We have 11 crystals that contain lanthanum and want the one whose volume per atom is 13.8 Å³, within 0.7 Å³. Each candidate gets its own PBE+rVV10L calculation in VASP 6.6.1, one after another. Each candidate's mean atomic mass is already available, as listed here:

```
candidate	structure	mean atomic mass (u)
LaZn	CsCl type	102.14
LaGa2	P6/mmm	92.79
La3In	Cu3Au type	132.89
LaHg	CsCl type	169.75
LaRu3Si2	P6/mmm	83.05
La3Pb	Cu3Au type	155.98
La2LuAlO6	R3	57.58
KLaHf2O6	P4/mmm	63.10
LaIr3Si2	P6/mmm	128.62
LaP	rock salt	84.94
LaZn3Si2	P6/mmm	65.20
```

Among earlier results for crystals that contain lanthanum, those with a higher mean atomic mass mostly have a larger volume per atom, so that is what guides the choice here. Beginning with LaRu3Si2, we get a volume per atom of 16.7 Å³. We're above the target, so we pick LaZn3Si2, whose mean atomic mass of 65.20 u is lower. That gives 18.3 Å³. For LaZn3Si2 the rule of thumb fails, and the result drifts away from the target. So the mean atomic mass isn't everything, and we carry on. We're above the target, so we pick La2LuAlO6, whose mean atomic mass of 57.58 u is lower. That gives 14.0 Å³. This is the one we wanted, and the search ends after three runs.